Determination of the pressure at which TiTaMoC3 (P3m1) attains a specified lattice parameter a

At which pressure does the lattice parameter a of TiTaMoC3 (P3m1) come to 3.0897 Å, to within 0.0030 Å? This is answered here by PET-OMat-S calculations using UPET 0.3.1. The available settings are restricted to 0, 4, 8, 12 and 16 GPa.

Starting at 4 GPa, the calculation yields 3.1028 Å. A value that is too high has been obtained up to this point. Given that pressure usually shortens the lattice parameters, the next run is made at 12 GPa. The result is 3.0772 Å.

The last two runs, joined by a straight line, put the target at roughly 8.1 GPa. The run is made at 8 GPa, the nearest available setting, and gives 3.0899 Å. The tolerance is met, and no further runs are needed. In all, three runs were made.

All runs are summarised in the following table, in chronological order.

```
pressure (GPa)   a (Å)
4               3.1028
12              3.0772
8               3.0899
```